The question addressed was which of 10 crystals with the half-Heusler structure attains a maximum zone-centre phonon frequency without LO shift of 164.54 cm⁻¹, within 5.00 cm⁻¹. The maximum zone-centre phonon frequency without LO shift was calculated successively for single candidates, using r2SCAN with VASP 6.6.1. For each candidate, the volume per atom was determined in earlier calculations. These values are listed in the following table.

| candidate | volume per atom (Å³) |
|---|---|
| NiRuSi | 13.647 |
| LuNiBi | 21.452 |
| ScPtSb | 21.402 |
| CoMoSi | 13.991 |
| YPtBi | 25.128 |
| CePdSn | 24.938 |
| YAlAu | 23.735 |
| AlInPt | 19.655 |
| YPdBi | 24.964 |
| BaMgGe | 33.107 |

Earlier results for crystals with the half-Heusler structure show that those with a larger volume per atom mostly have a lower maximum zone-centre phonon frequency without LO shift. This is used to guide the choice of candidates. A first calculation for NiRuSi gave 289.82 cm⁻¹. The value exceeds the target. Accordingly, YPtBi, whose volume per atom is larger at 25.128 Å³, was calculated next and yielded 162.37 cm⁻¹. This crystal is therefore the one that was sought, and the search is ended.